Reaching a target strain normal to the plane in Pd4Se (P-42_1c) by adjusting the biaxial strain in the (001) plane

The target is a strain normal to the plane of 1.44 % for Pd4Se (P-42_1c), with a tolerance of 0.10 %. Runs with PET-OMAD-S in UPET are made at different values of the biaxial strain in the (001) plane until it is met. No settings other than -1, -0.5, +0.5 and +1 % can be run.

The search begins at +1 %, which yields -1.25 %. The value so far is too low. It is known that a crystal that is stretched in a plane usually gets thinner across it. The next run therefore uses -0.5 %, which gives 0.70 %. A linear estimate based on the two most recent runs gives about -1.07 %. The nearest setting available is -1 %, and the result there is 1.46 %. This result is within the tolerance. No further run is needed.

All runs discussed so far are collected in the following table, in the order of their execution.

| strain (%) | normal strain (%) |
|---|---|
| 1 | -1.25 |
| -0.5 | 0.70 |
| -1 | 1.46 |